Which of 14 crystals that contain titanium has a density of 5.82 g/cm³ within 0.10 g/cm³? To answer this, candidates were calculated one after another using PBE as implemented in Quantum ESPRESSO.

Known values of mean atomic mass for the candidates are collected in the table below.

| candidate | mean atomic mass (u) |
|---|---|
| ZrTi4N5 (R-3m) | 35 |
| Zr2HfTiO8 (Cmmm) | 45 |
| TiSi2 (Fddd) | 35 |
| TiSO (Cmmm) | 32 |
| Ti2NbVO8 (Cmm2) | 31 |
| ZrTiN2 (Pmmn) | 42 |
| TiZnSb2 (R3m) | 89 |
| Ba3Ti2SnO9 (Cmmm) | 51 |
| Ti4C3 (R-3m) | 33 |
| Ti2TaNi3Ge3 (Amm2) | 75 |
| TiGa (P4/mmm) | 59 |
| Ti8BiO7 (Cmmm) | 44 |
| TiVO4 (Pmn2_1) | 27 |
| TiCr4CN4 (P3m1) | 32 |

Previous results for crystals that contain titanium show a general tendency for the density to be higher when the mean atomic mass is higher, and candidates were chosen with this in mind.

1. The first candidate is Ti4C3, for which the density comes out at 4.25 g/cm³.
2. The result is under the target, so we moved to Ba3Ti2SnO9, a crystal with a higher mean atomic mass (51 u). Its value is 6.28 g/cm³.
3. From the last two results, a linear estimate gives a mean atomic mass of approximately 47 u. Among the candidates not yet calculated, Zr2HfTiO8 (45 u) is nearest, and its value is 5.99 g/cm³.
4. Joining the last two points by a straight line suggests a mean atomic mass of roughly 41 u. We therefore calculated ZrTiN2 (42 u), the closest of those left, obtaining 6.35 g/cm³.
5. The result for ZrTiN2 moved away from the target, contrary to the rule of thumb, so the mean atomic mass is evidently not the only factor. Being above the target, this result points to a lower mean atomic mass. ZrTi4N5, with 35 u, was therefore calculated next and gives 5.81 g/cm³.

This crystal meets the requirement, and no further candidates were examined.